Which of 15 crystals of space group P4/mmm has a density of 8.43 g/cm³, within 0.30 g/cm³? We calculate the density for one candidate at a time, with PET-OMat-S in UPET 0.3.1.

The table gives the known mean atomic mass of each candidate.

| candidate | mean atomic mass (u) |
|---|---|
| ZrHfCo4Si4 | 62 |
| RbTlSn2I6 | 129 |
| FeCoNi6 | 58 |
| Ga5Sb4P | 87 |
| Cu2PtRh | 106 |
| ScZrN2 | 41 |
| PbSnS2 | 98 |
| NbAlRu6 | 91 |
| TiNi2W | 87 |
| SrCaLi2H6 | 15 |
| Fe2Ni3Ru | 65 |
| BaEuZr2O6 | 57 |
| Sc2AsP | 49 |
| ScAgF4 | 38 |
| Ca2TiNbO6 | 32 |

The choice follows a trend from earlier results for crystals of space group P4/mmm: a higher mean atomic mass mostly comes with a higher density.

1. The first candidate is SrCaLi2H6. Its density comes out as 2.39 g/cm³.
2. Too low. Fe2Ni3Ru has a higher mean atomic mass, 65 u. Its result is 9.22 g/cm³.
3. The linear estimate gives a mean atomic mass of about 59 u. Of the crystals left, FeCoNi6 lies nearest, at 58 u. We get 8.89 g/cm³.
4. Fit a straight line to the last two results. The target sits at a mean atomic mass of about 48 u. Sc2AsP, with 49 u, is the best match left and yields 4.12 g/cm³.
5. A straight line through the two latest results points to a mean atomic mass near 57 u. The remaining candidate closest to this is BaEuZr2O6 (57 u). The calculation yields 6.36 g/cm³.

Compare the remaining candidates with the range from 57 u to 58 u. The results so far and the search rule put the wanted mean atomic mass inside this range. No untried candidate lies inside it. The search therefore ends without a result. Of the crystals computed, FeCoNi6 gives the closest value, 8.89 g/cm³.